**Search among crystals of space group P3m1 for a given minimum direct gap**

Among 12 crystals of space group P3m1, one is sought whose minimum direct gap lies within 0.1 eV of 2.2 eV. Each candidate is calculated in turn with PBE0 in PySCF 2.15.1. Geometries were taken from a prior relaxation with PBEsol.

For each candidate the mean atomic mass is known in advance. The table gives these values.

```
candidate   mean atomic mass (u)
AlGa2InAs4                  72.6
GaInP2                      61.6
ScAlBN3                     20.8
B2SbAs                      54.6
Al2GaInP4                   45.3
InBN2                       38.4
YAlN2                       36.0
AlAgS2                      49.7
AlB2PN2                     17.9
ScAlN2                      25.0
AlGa2SbAs2                  73.0
AlIn2As3                    80.2
```

Within crystals of space group P3m1, the mean atomic mass and the minimum direct gap have so far tended to move in opposite directions, those with a higher mean atomic mass mostly having a smaller minimum direct gap. This informs the selection.

The first candidate is Al2GaInP4, and its minimum direct gap comes out at 2.6 eV.

The result exceeds the target. The next candidate therefore has a higher mean atomic mass: AlAgS2 (49.7 u), which gives 3.7 eV.

Deviation from the rule for AlAgS2: result further from target. The mean atomic mass is not all that counts. Search continued. Since the value lies above the target, AlGa2SbAs2 is chosen for its higher mean atomic mass of 73.0 u. Its result is 1.0 eV.

A straight line through the last two results puts the target at a mean atomic mass of about 62.6 u. Of the remaining candidates, GaInP2 (61.6 u) comes nearest, and it gives 2.2 eV.

That identifies the crystal in question, and the search stops here.